Question: which of 16 crystals that contain indium has a formation energy of -0.56 eV/atom, within 0.05 eV/atom? The formation energy is calculated with PET-MAD-S 1.6+D3(BJ) in UPET, one candidate at a time.

Known beforehand is the mean atomic mass of every candidate:

```
candidate      structure  mean atomic mass (u)
In2SbP               R3m                    96
Al2InAsP2           P3m1                    51
ScInN2               R3m                    47
Sc2Al2InN5          R-3m                    33
GaInTe2               Pm                   110
Ga3In2P5              C2                    59
Sc3Al2InN6            Cm                    32
GaIn5N6            P-4m2                    61
GaInAsN             P3m1                    68
Ga2In4Se5S            Cm                    85
AlGa3In2As3P3         P1                    65
GaIn5Sb4P2            Cm                    99
Sc2GaIn3N6            Cm                    49
In4SbAsP2           Pmm2                    90
GaIn2As2P          I-4m2                    80
Ga3In3Te2Se4          Cm                    94
```

Earlier results for crystals that contain indium show that those with a higher mean atomic mass mostly have a higher formation energy. This guides the choice. GaInTe2 is calculated first and gives -0.44 eV/atom. To lower the result, the next crystal has a lower mean atomic mass: In2SbP, 96 u, giving -0.23 eV/atom. Against the rule of thumb, the result for In2SbP lies further from the target. Mean atomic mass alone does not decide the outcome, and the search goes on. To lower the result, the next crystal has a lower mean atomic mass: GaIn2As2P, 80 u, giving -0.38 eV/atom. By a straight line through the last two points, the target lies near a mean atomic mass of 61 u. GaIn5N6, with 61 u, comes closest and gives -0.22 eV/atom. GaIn5N6 moved the result away from the target, against the rule of thumb. So mean atomic mass is not all that counts. The search continues. Since the value is too high, the next candidate has a lower mean atomic mass: ScInN2, with 47 u. Result: -1.03 eV/atom. Too low, so next a crystal with a higher mean atomic mass: Al2InAsP2, at 51 u. It gives -0.55 eV/atom. Al2InAsP2 gives -0.55 eV/atom and meets the target. In all, six runs were needed.